The target is a density of 8.383 g/cm³, within 0.200 g/cm³. The candidates are 9 crystals that contain tungsten. Each run uses optB86b-vdW in VASP 6.6.1 on one candidate.

For every candidate, the mean atomic mass is already known. It is given in the table below.

| candidate | structure | mean atomic mass (u) |
|---|---|---|
| WMoTe4 | P-3m1 | 131.70 |
| Al5RhW2 | P4/mmm | 75.69 |
| WSi2 | I4/mmm | 80.00 |
| NbWS4 | P-6m2 | 67.50 |
| NbWSe4 | P-6m2 | 98.77 |
| NbAl6W | P4/mmm | 54.83 |
| WN | NiAs type | 98.92 |
| WMo3Te8 | P-6m2 | 124.37 |
| NbWTe4 | P-6m2 | 131.19 |

Among crystals that contain tungsten, a higher mean atomic mass mostly goes with a higher density. The search uses this to pick candidates. The first candidate is NbWS4. Its density comes out as 6.006 g/cm³. This result is too low. A crystal with a higher mean atomic mass is therefore next. This is NbWSe4, with a mean atomic mass of 98.77 u. It gives 7.701 g/cm³. The target is higher than this. A higher mean atomic mass is needed. WMo3Te8, with 124.37 u, yields 8.151 g/cm³. The value is below the target. The next candidate should have a higher mean atomic mass. NbWTe4 has 131.19 u, and it gives 8.377 g/cm³. The target of 8.383 g/cm³ is reached within the tolerance. This crystal is the answer, found after four runs.